### Strain along [100] under uniaxial stress needed for a given volume per atom in Si2GeSnO8 (C2)

At what strain along [100] under uniaxial stress does the volume per atom of Si2GeSnO8 (C2) come to 16.288 Å³, within a tolerance of 0.020 Å³? Calculations with PBE in GPAW are used to find out. For this question the available runs cover -2, -1, 0, +1 and +2 % only.

The opening run is made at 0 % and comes out at 16.167 Å³.

Given that stretching a crystal usually gives it more volume, a result that is too low calls for a move toward +1 %. The run there gives 16.277 Å³.

The result lies within the allowed deviation from the target, so the search ends after two runs.